**Target strain normal to the plane for NiPtSiGe (Pm): search over biaxial strain in the (001) plane**

At which biaxial strain in the (001) plane does the strain normal to the plane of NiPtSiGe (Pm) come to 1.353 %, within 0.300 %? Calculations with PBE in GPAW are used to answer this. Runs can be performed at -2.4, -1.2, +1.2 and +2.4 %, and at no other setting.

Starting at +1.2 %, the calculation returns -1.301 %.

It is known that a crystal that is stretched in a plane usually gets thinner across it. As the value was too low, the search moved to -1.2 %, and the result was 1.346 %.

The run at -1.2 % gives 1.346 %, which meets the target of 1.353 %. The search took two runs.